## Candidates from crystals that contain thallium for a given minimum direct gap

Target: a minimum direct gap of 1.90 eV, within 0.06 eV, for one of 8 crystals that contain thallium. Calculations are done one at a time with PBE in GPAW. Geometries come from an earlier relaxation with PBEsol. Listed below is the mean atomic mass of every candidate, known in advance.

```
candidate    structure  mean atomic mass (u)
NaTlF2            R-3m                    66
Cs2Tl2BrCl5       I4mm                    93
AlTlF4          I4/mcm                    51
TlI          CsCl type                   166
CsTlP2S6          Imm2                    59
TlBr         CsCl type                   142
TlCl         CsCl type                   120
TlBiI4            Cmmm                   153
```

Earlier results for crystals that contain thallium show that those with a higher mean atomic mass mostly have a smaller minimum direct gap. This guides the choice. First candidate: TlBiI4, with a minimum direct gap of 0.98 eV. The result lies below the target. The next candidate therefore has a lower mean atomic mass: TlCl, at 120 u, which gives 1.89 eV. Match found. The search ends with this crystal.